Among 11 crystals of space group R3m, I look for one whose volume per atom is 18.5 Å³ within 0.6 Å³. Each candidate gets its own PBEsol calculation in SIESTA.

The table below lists the mean atomic mass of each candidate, which is already known.

\begin{tabular}{lr}
\hline
candidate & mean atomic mass (u) \\
\hline
Si6SnC & 37.4 \\
AgAu3Pb4 & 190.9 \\
GaInCdO4 & 51.6 \\
LuScPCl & 71.6 \\
CoSnSb2 & 105.3 \\
Cd4TeSeS2 & 90.0 \\
CoPdSeO & 65.1 \\
LaTlAsCl & 113.4 \\
ScCdPS & 55.1 \\
Al2In2As3P & 67.4 \\
CdHgS2 & 94.3 \\
\hline
\end{tabular}

I choose the next candidate using a trend seen earlier for crystals of space group R3m: where the mean atomic mass is higher, the volume per atom is mostly larger as well. For ScCdPS, the first candidate, the volume per atom comes out as 24.8 Å³. Above the target. A crystal with a lower mean atomic mass comes next, Si6SnC with 37.4 u, giving 18.9 Å³. That matches the target of 18.5 Å³ within the tolerance, and I stop after two runs.